## Maximum zone-centre phonon frequency without LO shift across crystals of space group C222: a search for a target value

Among 9 crystals of space group C222, we look for a maximum zone-centre phonon frequency without LO shift of 154.87 cm⁻¹ within 10.00 cm⁻¹, computing each candidate with PET-OMat-S in UPET 0.3.1.

Before the search starts, we list the volume per atom of each candidate from earlier calculations.

```
candidate,volume per atom (Å³)
TiGe2O6,18.124
TiNb2Si6,14.603
Zr2CrSi6,15.085
Ti2TaAl6,16.810
CdNiGe8,19.046
ZnPtSn8,25.606
CoNiSn8,23.116
AuPdSn8,25.700
HfTa2Si6,15.186
```

Among crystals of space group C222, a larger volume per atom has mostly gone together with a lower maximum zone-centre phonon frequency without LO shift in earlier results, and the search makes use of this.

The first candidate is CdNiGe8, and its maximum zone-centre phonon frequency without LO shift comes out as 207.76 cm⁻¹. Since the result is too high, we go to a larger volume per atom: CoNiSn8, at 23.116 Å³, gives 180.21 cm⁻¹. The result lies above the target. We move to a larger volume per atom and choose ZnPtSn8 (25.606 Å³), which yields 151.37 cm⁻¹. This crystal is the one the search looks for, and the search ends after three runs.